The task is to find, among 14 carbon vacancies in crystals that contain nitrogen, a crystal whose defect formation energy is 0.58 eV within 0.07 eV. Each candidate is calculated in turn with PBE, using the unnamed plane-wave code.

Earlier calculations have provided the maximum shift of a host atom for every candidate. These are collected in the following table.

| candidate | crystal structure | defect | max. shift of a host atom (Å) |
|---|---|---|---|
| HfWCN | P3m1 | C vacancy, cell of 35 atoms | 0.0 |
| Hf2CN | C2/m | C vacancy, cell of 31 atoms | 0.1 |
| Hf3TiC2N2 | P4mm | C vacancy (next to 5 Hf and 1 Ti), cell of 31 atoms | 0.2 |
| TiNb3C2N2 | P-6m2 | C vacancy, cell of 31 atoms | 0.1 |
| ZrHf6TiC2N6 | Pm | C vacancy (site 1 of 2), cell of 31 atoms | 0.1 |
| Ti3CN2 | P-3m1 | C vacancy, cell of 23 atoms | 0.1 |
| Zr4CN3 | Pmmm | C vacancy, cell of 31 atoms | 0.1 |
| In2CN | R-3m | C vacancy, cell of 27 atoms | 0.1 |
| Ta6C2N | P312 | C vacancy (site 2 of 2), cell of 26 atoms | 0.0 |
| Hf2TiCN2 | I4/mmm | C vacancy, cell of 29 atoms | 0.1 |
| Nb2CN | P3m1 | C vacancy, cell of 35 atoms | 0.3 |
| Ta2CN | P3m1 | C vacancy, cell of 35 atoms | 0.5 |
| Ta2NbCN2 | Pm | C vacancy, cell of 35 atoms | 0.1 |
| Hf2Ti4C3N3 | C2 | C vacancy (site 2 of 3), cell of 35 atoms | 0.1 |

Among carbon vacancies in crystals that contain nitrogen, a larger maximum shift of a host atom has mostly gone with a lower defect formation energy in earlier results, and this guides which candidate to try.

1. We begin with the C vacancy in TiNb3C2N2, and its defect formation energy is found to be 0.93 eV.
2. That is too high, so we turn to a crystal with a larger maximum shift of a host atom: the C vacancy in Hf3TiC2N2, whose maximum shift of a host atom is 0.2 Å. It gives 1.78 eV.
3. Contrary to the rule of thumb, the C vacancy in Hf3TiC2N2 takes us further from the target. Clearly the maximum shift of a host atom does not settle the matter alone, and we continue. To bring the value down, we move to the C vacancy in Nb2CN, whose maximum shift of a host atom of 0.3 Å is larger. Its result is 0.58 eV.

This is the crystal we were looking for, so the search ends here.